The effective electron mass across crystals of four elements and the crystal closest to a target

We are looking among 8 crystals of four elements for one with an effective electron mass of 0.083 mₑ, give or take 0.020 mₑ. Each candidate is calculated separately with vdW-DF in SIESTA. Structure relaxation was done first, with LDA, and the values here build on those structures.

The table shows the band gap of every candidate, taken from earlier calculations.

| candidate | structure | band gap (eV) |
|---|---|---|
| BaSrHf2O6 | P4/mmm | 3.8 |
| BaSrZr2O6 | Pmm2 | 3.4 |
| AlIn2As2P | Cm | 1.1 |
| KLaSn2O6 | P4/mmm | 1.7 |
| Be2SiSnN4 | Aem2 | 3.0 |
| La2ScAlO6 | P4/mmm | 3.1 |
| KLaZr2O6 | P4/mmm | 3.1 |
| KLaHf2O6 | P4/mmm | 3.6 |

We can use what is known for crystals of four elements. In earlier results, those with a larger band gap mostly had a larger effective electron mass, so that is how we pick.

We start with Be2SiSnN4: 0.413 mₑ.

That is too high, so the next pick has a smaller band gap: KLaSn2O6, at 1.7 eV. It gives 0.223 mₑ.

Above the target, so a smaller band gap is next: AlIn2As2P with 1.1 eV. Result: 0.078 mₑ.

That is close enough to 0.083 mₑ. This crystal is the answer, and the search took three runs.